Matching a required minimum direct gap within crystals of three elements

Goal: pick, from 9 crystals of three elements, a crystal with a minimum direct gap of 0.44 eV within 0.10 eV. The minimum direct gap comes from HSE06 runs in VASP, one candidate at a time. The crystal structures come from an earlier relaxation with PBEsol.

The following table gives the mean atomic mass of every candidate.

```
candidate  structure  mean atomic mass (u)
Lu3Te3N        P-62m                 131.7
ScCrO3           R3c                  29.0
BaCu2S2       I4/mmm                  65.7
Ag2ClF        P4/mmm                  67.5
ScTaO4          P2/c                  48.3
ZnSiN2          P3m1                  30.4
CdSn4S5           I4                  74.8
NaZnAs        P4/nmm                  54.4
CaBe2P2        P-3m1                  24.0
```

For crystals of three elements, earlier results link a higher mean atomic mass to a smaller minimum direct gap in most cases, and the search follows this trend. The first calculation, for ZnSiN2, returns a minimum direct gap of 2.00 eV. That is too high, so the next candidate has a higher mean atomic mass: NaZnAs, at 54.4 u. It gives 1.25 eV. The linear estimate from the last two results points to a mean atomic mass near 80.3 u. We take CdSn4S5 (74.8 u), the nearest of those left, and get 0.51 eV. This crystal fits the target of 0.44 eV, and the search stops here.